Calculations with PBEsol in VASP are run on one candidate at a time to find which of 9 crystals that contain cobalt has a formation energy of −1.109 eV/atom, within 0.040 eV/atom. Each candidate's mean atomic mass is known in advance:

\begin{tabular}{lr}
\hline
candidate & mean atomic mass (u) \\
\hline
CoNi2IrSi4 (Pm) & 60.1 \\
CoAuSi2As2 (R3m) & 77.0 \\
TiCo6Si6 (P6/mmm) & 43.8 \\
Co7NiSi8 (R3) & 43.5 \\
AlCo2CuO4 (C2/m) & 34.0 \\
Ta3Nb3Co2S12 (P321) & 66.2 \\
CoSbS (Pmn2\_1) & 70.9 \\
FeCo2Ni (I4/mmm) & 58.1 \\
AlCoAg2 (R-3m) & 75.4 \\
\hline
\end{tabular}

Among crystals that contain cobalt, a higher mean atomic mass has mostly gone with a higher formation energy in earlier results. The choice follows this. First comes CoAuSi2As2. Its formation energy is −0.020 eV/atom. Above target. Next is Co7NiSi8, whose mean atomic mass is lower, at 43.5 u. It returns −0.720 eV/atom. That is too high. The next candidate has a lower mean atomic mass: AlCo2CuO4 (34.0 u), which gives −1.105 eV/atom. The result is close enough to the target, and the search among crystals stops here.